The thickness of a film with (010) faces is varied until the ionisation energy of Al2Ga2SbAsP2 (Cm) comes to 5.09 eV, within 0.02 eV. The runs use PBEsol in VASP. Only 4, 6, 8 and 10 Å are possible as settings for the runs.

The first run, at 8 Å, gives 5.19 eV. This is above the target, and one run cannot tell which way to move. A second run at 6 Å gives 5.20 eV. The last step went the wrong way. The next run is on the other side, at 10 Å, and gives 5.10 eV. That lies within the tolerance around the target of 5.09 eV. The search stops here.